Calculations with MACE-MPA-0 in MACE are carried out at several settings of strain along [001] under uniaxial stress in order to determine where the volume per atom of Ti2GeSnO8 (Pmmm) reaches 11.027 Å³, within 0.010 Å³. Runs can be carried out at -0.8, 0, +0.8 and +1.6 % only.

The search begins at 0 %, where the result is 10.962 Å³. At this stage the result is too low. It is known that stretching a crystal usually gives it more volume. The search therefore moves to +0.8 %, where the calculated value is 11.032 Å³. This value agrees with the target of 11.027 Å³ within the tolerance, so no further run is required. The setting at which the value would equal 11.027 Å³ exactly is, by interpolation, about +0.743 %.